Using VASP 6.6.1 with PBEsol, the workflow calculates the mean nearest-neighbour distance of 13 crystals that contain gallium one by one until it finds a value of 2.08 Å, within 0.03 Å. For all candidates the mean atomic mass is known in advance, as the following table shows.

| candidate | structure | mean atomic mass (u) |
|---|---|---|
| MgGaInSe4 | R3m | 75.0 |
| Li3AlGa2S3O3 | P1 | 27.6 |
| Al4GaSb5 | I-4 | 78.6 |
| AlGaInP3 | Pm | 50.7 |
| AlGa5As6 | Pmm2 | 68.8 |
| YSc2GaN4 | R3m | 38.1 |
| Al3Ga3InSb7 | Cm | 89.8 |
| Ga4In2Sb5N | P3m1 | 94.3 |
| GaInSb2 | P1 | 107.0 |
| GaAlSb2 | Pmn2_1 | 85.1 |
| Eu3Ga | Fm-3m | 131.4 |
| AlGa5As6 | R3 | 68.8 |
| RbGa4Tl3Te4Se4 | C222 | 112.7 |

Since, among crystals that contain gallium, the mean nearest-neighbour distance has mostly been larger where the mean atomic mass is higher, the workflow takes this into account when choosing the next candidate. Starting the search, RbGa4Tl3Te4Se4 is calculated first and gives 2.72 Å. With the last result too high, AlGaInP3 is chosen next for its lower mean atomic mass of 50.7 u. Its calculation gives 2.39 Å. This is too high, so the next candidate should have a lower mean atomic mass. The choice is Li3AlGa2S3O3, whose mean atomic mass is 27.6 u, and it gives 2.01 Å. Following a straight line through the previous two results, the target should lie at a mean atomic mass near 31.9 u. Of the crystals not yet calculated, YSc2GaN4 (38.1 u) is closest, giving 2.23 Å. The search finishes without success after four runs. The computed values, read together with the selection rule, narrow the expected mean atomic mass to the range from 27.6 u to 38.1 u, and no candidate that has not yet been run lies within it. The closest of the completed calculations was for Li3AlGa2S3O3, which gave 2.01 Å.